**Which biaxial strain in the (100) plane gives the wanted volume per atom for ZrTiPb2O6 (P4mm)**

This search looks for the biaxial strain in the (100) plane that gives ZrTiPb2O6 (P4mm) a volume per atom of 13.196 Å³. The tolerance is 0.030 Å³. Each run uses PBEsol in VASP 6.6.1. The search is limited to -3, -2, -1 and 0 %. Runs cannot be made at any other setting.

The opening run uses 0 %. It yields 13.536 Å³.

The value so far is too high. It is known that stretching a crystal usually gives it more volume. The next setting is therefore −2 %. It gives 13.186 Å³.

The result meets the target of 13.196 Å³ within the tolerance. The search stops after two runs.